The mean nearest-neighbour distance of TiTa (P4/nmm) depends on the biaxial strain in the (100) plane, and BEEF-vdW runs in VASP are used to find where it reaches 2.8428 Å, within 0.0010 Å. The workflow accepts -3, -1.5, 0, +1.5 and +3 % as settings and no others.

The search starts at 0 %, where the result is 2.8359 Å. The current value is too low. Since stretching a crystal usually moves its atoms apart, the next run uses +1.5 %, which gives 2.8434 Å. With this result inside the tolerance, the workflow finishes after two runs. Between the runs, interpolation gives about +1.38 % for exactly 2.8428 Å.